Dependence of the density of SiGeSnO6 (P1) on biaxial strain in the (010) plane

Calculations with PBEsol in VASP 6.6.1 are used to find the biaxial strain in the (010) plane at which the density of SiGeSnO6 (P1) is 4.01 g/cm³, within 0.01 g/cm³. Runs can be performed at 0, +0.8, +1.6 and +2.4 % and at no other settings.

The first run, at 0 %, gives 4.04 g/cm³. The current value is too high. It is known that stretching a crystal usually lowers its density. The search therefore moves to +1.6 %, which yields 3.98 g/cm³. Linear estimation from the last two results places the target near +0.80 %. The closest setting available is +0.8 %, where the value is 4.01 g/cm³. The target, 4.01 g/cm³, is thus reached within the tolerance after three runs.